**Screening crystals of space group I4/mmm that contain oxygen for a target mean nearest-neighbour distance**

This brief searches 11 crystals of space group I4/mmm that contain oxygen for a mean nearest-neighbour distance of 2.27 Å within 0.02 Å. Candidates are calculated one by one with PET-OMat-S in UPET 0.3.1.

Each candidate's mean atomic mass is known in advance:

| candidate | mean atomic mass (u) |
|---|---|
| Na2La2Ti3O10 | 37 |
| Ca4Sb2O | 60 |
| Sr3Mo2O7 | 47 |
| La2FeO4 | 57 |
| Ce2BiO2 | 104 |
| Sr2FeOsO6 | 52 |
| Sr2CuBr2O2 | 62 |
| Ba2SrHf4PbO12 | 74 |
| Sr3Fe2O6 | 43 |
| BaLi2Ta2O7 | 52 |
| Ba2SnO4 | 65 |

The choice is guided by earlier results for crystals of space group I4/mmm that contain oxygen: where the mean atomic mass is higher, the mean nearest-neighbour distance is mostly larger too. The search starts with Ce2BiO2, which gives 2.58 Å. Too high, so the search moves to a lower mean atomic mass and takes Ba2SrHf4PbO12, with 74 u. The result is 2.25 Å. This crystal is the one sought, and the search ends.